Finding the biaxial strain in the (0001) plane that gives GdYP2 (R-3m) a chosen mean nearest-neighbour distance

We look for the biaxial strain in the (0001) plane at which GdYP2 (R-3m) has a mean nearest-neighbour distance of 2.7994 Å, within 0.0030 Å, using PBEsol in VASP. Runs are possible only at the following settings: -2.4, -1.2, 0, +1.2 and +2.4 %.

The search begins with a run at +1.2 %, which gives 2.8254 Å. So far the result is too high, and stretching a crystal usually moves its atoms apart. That points to −1.2 % as the next setting. It gives 2.7983 Å. That is within the tolerance, which ends the search after two runs.